### Search among crystals of four elements for a specified effective electron mass

The task is to find, among 10 crystals of four elements, one whose effective electron mass equals 0.256 mₑ within 0.010 mₑ. Each candidate is calculated in turn with FLEUR at the PW91 level. The crystal structures were relaxed beforehand with r2SCAN.

The minimum direct gap of each candidate is known from earlier calculations and is listed in the following table.

| candidate | minimum direct gap (eV) |
|---|---|
| RbKCd2F6 (Fm-3m) | 3.2 |
| BaHfSO2 (P4/mmm) | 2.4 |
| RbKCa2F6 (Fm-3m) | 6.5 |
| Zn4TeSe2S (P3m1) | 0.4 |
| MgPbTeSe (P3m1) | 1.9 |
| RbKMg2F6 (Fm-3m) | 7.4 |
| MgSnTeSe (P3m1) | 0.5 |
| La2ScAlO6 (I4/m) | 3.6 |
| Cs2AgSbCl6 (Fm-3m) | 2.3 |
| ZrTiSn2O6 (Fm-3m) | 1.8 |

The choice is guided by earlier results for crystals of four elements, in which the effective electron mass is mostly larger where the minimum direct gap is larger.

A first calculation is made for Zn4TeSe2S, giving 0.108 mₑ. The value falls short of the target. Next, Cs2AgSbCl6 is chosen for its larger minimum direct gap (2.3 eV), and 0.352 mₑ is obtained. A straight line through the last two results puts the target at a minimum direct gap of about 1.6 eV. Of the remaining candidates, ZrTiSn2O6 comes nearest (1.8 eV) and gives 0.251 mₑ. The crystal looked for is thus identified, its result matching the target of 0.256 mₑ.